We seek the shear strain between [010] and [100] at which CsRbPdIBr5 (Imm2) has a mean nearest-neighbour distance of 2.8329 Å, within 0.0004 Å. The answer comes from PET-OMat-S calculations in UPET. Only the settings 0, +1.5, +3 and +4.5 % are available for runs.

First, a run at 0 %. It gives 2.8357 Å. The search started from an extreme setting. That run gave a value that was too high. All remaining settings therefore lie on one side. The next choice was +3 %, which gave 2.8304 Å. A linear estimate from the last two runs points to about +1.6 %. We run the closest setting, +1.5 %, and get 2.8331 Å. This meets the target of 2.8329 Å within the tolerance. The search ends after three runs.